Using ABINIT 10.8.3 with G0W0@LDA, we search for the strain along [1-100] under uniaxial stress at which the band gap of SiC (wurtzite) equals 3.12 eV within 0.02 eV. Each crystal structure was first relaxed with PBE, and the calculations were then performed on the relaxed structures. The set of available settings is limited to -3, -2, -1 and 0 %.

A first run at 0 % yields 3.22 eV. At the extreme setting the value is too high. With no setting further out to try, the search has to continue on the opposite side, and -1 % is the next candidate. Its result is 3.12 eV. As this falls within the tolerance, we stop the search, having made two runs in total.